Which of 13 crystals that contain cadmium has a transverse speed of sound of 2.710 km/s, within 0.050 km/s? To answer this, I calculated the transverse speed of sound of one candidate after another with PBEsol in Quantum ESPRESSO.

The table below gives the volume per atom of every candidate, taken from earlier calculations.

```
candidate          structure  volume per atom (Å³)
CaCd               CsCl type                  26.8
Cd2HgF6                P-3m1                  13.5
KCdF3       cubic perovskite                  16.9
Li2ZnCdAs2             P-4m2                  18.6
SrCdO2                P4/mmm                  15.5
TiCdN2                 I-42d                  13.7
MgZnCdO3                Imm2                  13.2
Cd2C            antifluorite                  16.2
Cd6Te3Se2S              P3m1                  30.6
ZnIn4CdO8              F-43m                  13.2
Cd4TeS3                 P3m1                  27.0
MgCd2F6                P-3m1                  12.1
Cd3HgTeSe3              P3m1                  29.9
```

Earlier results for crystals that contain cadmium show that those with a larger volume per atom mostly have a lower transverse speed of sound. I used this to guide the choice of the next candidate.

Starting with SrCdO2, I obtain 2.991 km/s. Because this is too high, I picked Li2ZnCdAs2 next, with a larger volume per atom (18.6 Å³). The calculation yields 2.704 km/s. The search therefore ends here, with this crystal as the one sought.